Finding the pressure that gives LaAsO4 (I4_1/amd) a chosen density

The task is to find the pressure that brings the density of LaAsO4 (I4_1/amd) to 5.08 g/cm³, within 0.03 g/cm³. Each run is a PBE+D3(BJ) calculation in SIESTA. Runs are available only at 0, 4, 8, 12 and 16 GPa.

We begin at 0 GPa. The result is 5.02 g/cm³. At this point the value is too low. A known fact helps here: pressure raises the density. It points the search toward 8 GPa. The value for 8 GPa is 5.35 g/cm³. The target lies between the results at 0 GPa and 8 GPa. So the next run is at 4 GPa, between the two. It gives 5.19 g/cm³. No available setting meets the target of 5.08 g/cm³. The neighbours 0 GPa and 4 GPa bracket it. Both results miss by more than the tolerance. The nearer one is 0 GPa, at 5.02 g/cm³. Between the two, a straight line crosses the target near 1.4 GPa.

The table lists every run described above, in the order in which it was made.

| pressure (GPa) | density (g/cm³) |
|---|---|
| 0 | 5.02 |
| 8 | 5.35 |
| 4 | 5.19 |